For RbTl5BrCl5 (Pmmm), we seek the biaxial strain in the (001) plane at which the band gap comes to 2.481 eV within 0.009 eV, using PBE calculations in CP2K. Calculations are available only at -2.4, -1.6, -0.8 and 0 %, so the answer must be chosen from these settings.

A first calculation at -0.8 % yields 2.545 eV. This is too high, and one run does not show which way to go, so a second run follows at -1.6 %. It gives 2.486 eV. This agrees with the target of 2.481 eV within the tolerance, so the search ends after two runs.